The band gap of RbCl (CsCl type) depends on the strain along [110] under uniaxial stress. We seek the setting that gives 4.901 eV, within 0.005 eV, using calculations with PBEsol in VASP. The admissible settings for a run are 0, +1.2, +2.4 and +3.6 %. No other values can be treated.

We begin at +3.6 %, which yields 4.825 eV. The first run was placed at one end of the range of settings, and its result came out too low. Only settings on one side are left to try, so the search moves to +1.2 %, which gives 4.899 eV. This value is close enough to 4.901 eV, and the search is complete after two runs.